We search for the biaxial strain in the (001) plane that brings the density of IrGe (Pnma) to 13.464 g/cm³, with a tolerance of 0.010 g/cm³. Each run uses optB88-vdW in SIESTA. The choice of settings is limited to -1, -0.5, 0, +0.5 and +1 %.

A first run at +1 % returns 13.336 g/cm³. It is known that stretching a crystal usually lowers its density. The value so far is too low, so the next run uses +0.5 %, with a result of 13.398 g/cm³. From the last two runs, a linear estimate gives roughly -0.03 %. The nearest setting is 0 %, with a result of 13.458 g/cm³. This meets the target of 13.464 g/cm³ within the tolerance, and the search stops.